Adjusting biaxial strain in the (001) plane to set the density of Ta2AsP (Imm2)

For Ta2AsP (Imm2), the biaxial strain in the (001) plane giving a density of 11.88 g/cm³, within 0.02 g/cm³, was sought. The runs used MACE-MPA-0 in MACE 0.3.16. Runs were available for -3, -2, -1 and 0 %, and only for these.

The search began at 0 %, which gave 11.77 g/cm³. The value so far was too low. Because stretching a crystal usually lowers its density, the next run used −2 %, which gave 12.01 g/cm³. A straight line through the last two runs reached the target at about −0.9 %. The nearest available setting was −1 %, which gave 11.89 g/cm³. Since this met the target within the tolerance, the search was complete after three runs.